**Finding the pressure at which Ba3Ti2SnO9 (Cmmm) reaches a target lattice parameter c**

For Ba3Ti2SnO9 (Cmmm), which pressure brings the lattice parameter c to 4.05 Å? We accept a result within 0.01 Å. Calculations are done with PBE, using Quantum ESPRESSO 7.5. The available settings are 0, 2.5, 5 and 10 GPa. No other values can be run.

Starting at 0 GPa gives 4.09 Å.

The current result is too high. We know that pressure usually shortens the lattice parameters. So we move to 5 GPa. The result there is 4.05 Å. Close enough. The search stops after two runs.